The search concerns 12 crystals that contain germanium, of which one with a formation energy of 0.1184 eV/atom (within 0.0200 eV/atom) is wanted. Each formation energy is calculated separately with WC in Quantum ESPRESSO.

The volume per atom of each candidate is known from earlier calculations and is listed below.

```
candidate,volume per atom (Å³)
SiGe4Sn3 (P-43m),26.4
NbGe3 (I4/mmm),16.9
Al3Co4Ge (Pmmm),11.4
GeS2 (I-42d),23.4
GeSnS4 (I-4),25.5
Si5Ge (P3m1),20.5
VMoSi3Ge (Amm2),13.4
SiGe (wurtzite),21.2
Hf2GeSn (R3m),21.9
Si2GeSn (R3m),24.0
HfGeO4 (P4/mmm),10.0
Si3Ge2Sn (P3m1),23.1
```

It is known from earlier results for crystals that contain germanium that the formation energy is mostly higher when the volume per atom is larger. The search is directed accordingly.

1. Si5Ge is calculated first and yields 0.0045 eV/atom.
2. This is too low, so a crystal with a larger volume per atom is taken next: SiGe, with 21.2 Å³. It gives 0.0284 eV/atom.
3. As the value is too low, Si3Ge2Sn is calculated next, its volume per atom being larger at 23.1 Å³. The result is 0.0797 eV/atom.
4. The last two results, joined by a straight line, suggest a volume per atom of about 24.5 Å³. Among those left, Si2GeSn (24.0 Å³) is closest, and it gives 0.1080 eV/atom.

The target is met by this crystal, so no further candidates are examined.